## A target formation energy among crystals that contain hafnium

Calculations with PBE+D3(BJ) in GPAW are used to find which of 11 crystals that contain hafnium has a formation energy of -1.123 eV/atom. Candidates are taken one by one, and a deviation of up to 0.020 eV/atom is accepted. For each candidate, the mean atomic mass is already available:

| candidate | structure | mean atomic mass (u) |
|---|---|---|
| ZrHf3Se8 | P-3m1 | 104.9 |
| HfTeSe | R3m | 128.4 |
| HfTiCl8 | P2 | 51.0 |
| HfTaTe2Se2 | Pm | 128.8 |
| HfTaSnS6 | P3m1 | 74.5 |
| HfVPtSe6 | P3m1 | 99.8 |
| HfPI | P3m1 | 112.1 |
| Hf2TiSnS8 | Pm | 65.0 |
| Hf3Ti2Te4Se6 | P3m1 | 107.7 |
| Zr2HfSnSe8 | C2/m | 92.6 |
| LiHf2CuSe5 | Cmcm | 91.4 |

In crystals that contain hafnium, as earlier results show, the formation energy mostly rises with the mean atomic mass: a higher mean atomic mass goes with a higher formation energy. This guides the search.

1. First comes Hf2TiSnS8, with a formation energy of -1.307 eV/atom.
2. Too low. The search moves to a higher mean atomic mass and takes HfTaSnS6 (74.5 u). Its result is -1.106 eV/atom.

That matches the target of -1.123 eV/atom, so this is the crystal sought. The search stops here.